We seek, among 11 crystals of space group R-3m that contain oxygen, one with a mean nearest-neighbour distance of 1.7511 Å (tolerance 0.0300 Å). Candidates are calculated one by one with PBEsol+D3(BJ) in SIESTA. For every candidate the mean atomic mass is known in advance:

\begin{tabular}{lr}
\hline
candidate & mean atomic mass (u) \\
\hline
Ca3P2O8 & 23.86 \\
SrCa2P2O8 & 27.52 \\
MgZnO2 & 30.42 \\
LuOF & 69.99 \\
LaOF & 57.97 \\
BaZnC2O6 & 32.27 \\
BaCdC2O6 & 36.98 \\
Ca3As2O8 & 30.62 \\
NaTlO2 & 64.84 \\
BaCaC2O6 & 29.74 \\
BaMgC2O6 & 28.17 \\
\hline
\end{tabular}

Among crystals of space group R-3m that contain oxygen, a higher mean atomic mass has mostly gone with a larger mean nearest-neighbour distance in earlier results, and we use this to choose.

Candidate 1 is Ca3P2O8, with a mean nearest-neighbour distance of 1.7188 Å. Since the value falls short of the target, we choose a higher mean atomic mass: SrCa2P2O8 (27.52 u), which gives 1.7406 Å. The result agrees with the target of 1.7511 Å within the tolerance, so this is the crystal sought.